Which of 13 crystals that contain vanadium has a maximum zone-centre phonon frequency without LO shift of 695.9 cm⁻¹, within 20.0 cm⁻¹? The maximum zone-centre phonon frequency without LO shift is calculated with r2SCAN in the unnamed plane-wave code, one candidate at a time. In the following table, the mean nearest-neighbour distance known from earlier calculations is shown for each candidate.

| candidate | structure | mean nearest-neighbour distance (Å) |
|---|---|---|
| VWC | I-4m2 | 2.01 |
| YVO4 | I4_1/a | 1.83 |
| VWC2 | P-3m1 | 2.14 |
| ZrVSi2 | P4/mmm | 2.57 |
| Ca2VO4 | I4/mmm | 2.00 |
| V3Co | Pm-3n | 2.38 |
| TaV2 | cubic Laves | 2.65 |
| VPt2 | Immm | 2.69 |
| NbVCS | R3m | 2.23 |
| NbVN2 | Pmm2 | 2.13 |
| VS | NiAs type | 2.38 |
| ScVO4 | I4_1/a | 1.80 |
| Ta2VN3 | P-6 | 2.05 |

In earlier results for crystals that contain vanadium, the mean nearest-neighbour distance and the maximum zone-centre phonon frequency without LO shift mostly change in opposite directions: a larger mean nearest-neighbour distance is accompanied by a lower maximum zone-centre phonon frequency without LO shift. The choice of candidates follows this trend.

The first candidate is ZrVSi2, and its maximum zone-centre phonon frequency without LO shift comes out as 444.4 cm⁻¹. As the value lies below the target, NbVCS is selected, having a smaller mean nearest-neighbour distance of 2.23 Å. It gives 651.5 cm⁻¹. A straight line through the last two results puts the target at a mean nearest-neighbour distance of about 2.16 Å. Of the remaining candidates, VWC2 comes nearest (2.14 Å) and gives 691.3 cm⁻¹. The search is ended here, since this crystal is the one sought. It was found after three runs.